### On locating a prescribed shear modulus among crystals that contain titanium

One of 11 crystals that contain titanium with a shear modulus of 70.5 GPa, within a tolerance of 2.0 GPa, is sought. The candidates are calculated in turn with MACE-MPA-0+D3(BJ), using MACE 0.3.16.

From earlier calculations, the volume per atom is known for each of the candidates. The table below gives these values.

```
candidate,structure,volume per atom (Å³)
Ti4Ni4Si3Ge,P-43m,14.069
TiZnO3,C2/m,11.481
MgTiO3,C2/m,10.585
Ti2SnPbO6,I4mm,13.921
MgHfTiO5,Amm2,12.401
HfTiSn2S8,C2/m,21.892
TiPbSeO2,P4/mmm,16.178
ZrTiP2Cl2,Pm,23.118
TiPtS4,P3m1,19.104
ZrTiNi2Ge2,P-4m2,15.557
Ca2TiSnO6,P4/mmm,12.359
```

The selection makes use of the observation, from earlier results for crystals that contain titanium, that a larger volume per atom is mostly accompanied by a lower shear modulus.

The calculation is first performed for TiPtS4, yielding a shear modulus of 27.5 GPa.

To raise the result, a crystal with a smaller volume per atom is required, and MgHfTiO5, with 12.401 Å³, is selected. It gives 66.6 GPa.

A straight line through the last two results places the target at a volume per atom of about 11.732 Å³. Of the candidates left, TiZnO3 comes nearest, with 11.481 Å³, and it gives 69.8 GPa.

Since this value lies within the tolerance, the crystal is identified as the one that was sought, three runs having been made in all.